**Identification of a crystal with a specified minimum direct gap among crystals that contain sulfur**

For 11 crystals that contain sulfur, the task is to find one whose minimum direct gap equals 2.55 eV within 0.06 eV, by calculating the minimum direct gap of single candidates in VASP with HSE06. All structures were relaxed beforehand with PBEsol, and these geometries were kept for the present calculations.

The mean atomic mass of each candidate is already known and is listed below.

| candidate | mean atomic mass (u) |
|---|---|
| CdHgS2 (P-4m2) | 94.3 |
| P2S5 (Fdd2) | 31.7 |
| Mg2Zn3SeS4 (R3m) | 45.2 |
| CdPb3Se3S (R3m) | 125.4 |
| Zn4CdS5 (R3m) | 53.4 |
| Al2Cu2Te3S (C2) | 74.5 |
| OsAsS (P2_1/c) | 99.1 |
| Mg4Te2SeS (P-42m) | 57.9 |
| Cd4Pb2Se3S3 (P3m1) | 99.8 |
| FeS2 (Pnnm) | 40.0 |
| Zr2HfGeS8 (C222) | 57.5 |

In earlier results for crystals that contain sulfur, the mean atomic mass and the minimum direct gap mostly move in opposite directions: a higher mean atomic mass goes with a smaller minimum direct gap. This trend is used in selecting the next candidate. The search begins with Zr2HfGeS8, giving 1.30 eV. Being below the target, the result points to a lower mean atomic mass. For P2S5 (mean atomic mass 31.7 u), the calculation gave 2.58 eV. With this result inside the tolerance, the search among the crystals was concluded after two runs.